## Searching films with (10-10) faces for a given surface energy

The question addressed here is which of 11 films with (10-10) faces reaches a surface energy of 1.991 J/m², allowing a deviation of 0.100 J/m². Candidates were calculated singly with PBE in Quantum ESPRESSO. The mean nearest-neighbour distance of each candidate is known from earlier calculations and is listed in the table below.

```
candidate       crystal structure    film  mean nearest-neighbour distance (Å)
LiAg(10-10)             NiAs type  10.2 Å                                2.726
Zr2CO(10-10)                 R-3m   4.7 Å                                2.142
Pd2Si(10-10)                P-62m  22.6 Å                                2.459
Zr2CN(10-10)                P-3m1  11.2 Å                                2.271
Ta2NbN3(10-10)              P-62c   4.5 Å                                2.004
HgS(10-10)               wurtzite   3.7 Å                                2.495
CdTe(10-10)              wurtzite   8.1 Å                                2.798
Si5PbC6(10-10)               P31m   4.8 Å                                1.838
TaW2(10-10)                 P-3m1  15.8 Å                                2.695
GaIn5P6(10-10)               P31m  12.5 Å                                2.487
Al2InN3(10-10)              P-3m1  10.5 Å                                1.968
```

Among films with (10-10) faces, a larger mean nearest-neighbour distance has in earlier results mostly gone together with a lower surface energy, and the search makes use of this.

For Ta2NbN3(10-10), the first candidate, the calculated surface energy is 3.108 J/m².

To lower the result, a candidate with a larger mean nearest-neighbour distance is needed. Zr2CN(10-10), at 2.271 Å, gives 2.323 J/m².

The last two results define a straight line. It reaches the target at a mean nearest-neighbour distance of about 2.384 Å. Among those left, Pd2Si(10-10) is closest, at 2.459 Å, and gives 1.400 J/m².

The search ends here without a match. Going by the results so far and the rule that guided the search, the wanted crystal should have a mean nearest-neighbour distance between 2.271 Å and 2.459 Å, but none of the untried candidates falls in that range. The closest result was that of Zr2CN(10-10), at 2.323 J/m².